Task: among 12 crystals that contain tantalum, identify one whose maximum zone-centre phonon frequency without LO shift is 247.17 cm⁻¹ to within 8.00 cm⁻¹. The maximum zone-centre phonon frequency without LO shift is obtained with PBE+D3(BJ) calculations in VASP 6.6.1, one crystal at a time.

We begin with the volume per atom of each candidate, known from earlier calculations.

```
candidate   structure  volume per atom (Å³)
TaTe2            R-3m                 25.86
TaBiBr8          P2/m                 31.95
HfTaSe3S         P3m1                 21.79
TaSe2            R-3m                 21.48
TaWS4           P-6m2                 18.09
TaMoSe2S2       P-6m2                 19.22
TaWSe2S2        P-6m2                 19.27
TaBiC2            R3m                 18.52
TaPbPCl          P3m1                 22.54
TaReS4             Pm                 17.61
TaInAs2Cl2         Pm                 25.62
TaWSe3S          P3m1                 19.94
```

Earlier results for crystals that contain tantalum show that those with a larger volume per atom mostly have a lower maximum zone-centre phonon frequency without LO shift. This guides the choice.

Starting with TaSe2, the calculated maximum zone-centre phonon frequency without LO shift is 268.80 cm⁻¹.

Since the value exceeds the target, we choose a larger volume per atom: HfTaSe3S (21.79 Å³), which gives 335.57 cm⁻¹.

Against expectation, HfTaSe3S moved away from the target. The volume per atom is therefore not decisive on its own. The search continues. Since the value exceeds the target, we choose a larger volume per atom: TaInAs2Cl2 (25.62 Å³), which gives 249.01 cm⁻¹.

This crystal therefore meets the requirement, which ends the search.